Finding the share of Ga replaced by Al that gives Ga2PN (Pmn2_1) the wanted Poisson's ratio

We want the share of Ga replaced by Al at which Ga2PN (Pmn2_1) has a Poisson's ratio of 0.287, within 0.002. The calculations for this are done with MACE-MPA-0 in MACE. For this question, the runs are limited to 0, 25, 50, 75 and 100 %. Other settings cannot be computed here.

The first run, at 25 %, gives 0.279. We are below the target, and one run is not enough to know the direction. So the next run is at 50 %, and it gives 0.287. Good, that lies within the tolerance of the target value. The search ends here.